The minimum direct gap of SiGe (zinc blende) as a function of the thickness of a hydrogen-capped film with (110) faces

To find out at which thickness of a hydrogen-capped film with (110) faces the minimum direct gap of SiGe (zinc blende) equals 1.077 eV to within 0.060 eV, a series of revTPSS calculations was run in VASP. These calculations start from crystal structures which had been relaxed with PBE beforehand. Only the settings 4, 5.9, 7.9 and 9.9 Å were available for the runs.

I started with a run at 5.9 Å, which gives 1.546 eV. This is too high, and one run alone does not show which way to go, so a second run was made at 7.9 Å, which gives 1.246 eV. The previous step went the right way without getting far enough, and so the next run at 9.9 Å, further on, gives 1.083 eV. Since this result lies within the tolerance, the search was complete after three runs.